### Selecting one of the crystals of three elements by its band gap

I looked for a crystal among 10 crystals of three elements with a band gap of 3.1 eV, within 0.1 eV, calculating the band gap for one candidate at a time with PBEsol in GPAW 26.7.0. The structures used here are those obtained from an earlier relaxation with PBE.

The following table lists the mean atomic mass of each candidate, which was known before the search.

| candidate | structure | mean atomic mass (u) |
|---|---|---|
| GePbO4 | Cmmm | 57.30 |
| Mg3ZnO4 | Cmmm | 25.29 |
| ZnSiSe3 | R3c | 66.08 |
| ZrTiS4 | Pc | 44.56 |
| CoAg2Ru | Heusler | 93.94 |
| MgZnO2 | Pm | 30.42 |
| MnFePt | Fmm2 | 101.95 |
| HgAsSe2 | R-3m | 108.36 |
| RbMgF3 | cubic perovskite | 33.35 |
| AlGa5N6 | Cm | 38.30 |

For crystals of three elements, earlier calculations show that the band gap mostly falls as the mean atomic mass rises: a higher mean atomic mass usually comes with a smaller band gap. This guided my choice. The band gap of ZrTiS4, the first candidate, is 0.5 eV. To raise the result, I turned to Mg3ZnO4, which has a lower mean atomic mass of 25.29 u. Its result is 3.1 eV. The search therefore ends here, with this crystal as the one sought.